For MoS2 (P6_3/mmc), the biaxial strain in the (0001) plane is varied until the band gap is within 0.005 eV of 0.679 eV. All runs use LDA in FLEUR. Input structures: relaxed with PBE+D3(BJ). No runs are provided outside the set 0, +0.75, +1.5 and +2.25 %.

The search starts at +1.5 %, which gives 0.666 eV. Since the result falls short of the target and one run cannot show the trend, +0.75 % is tried next. Result: 0.679 eV. This value meets the target within the tolerance, and the search is finished after two runs.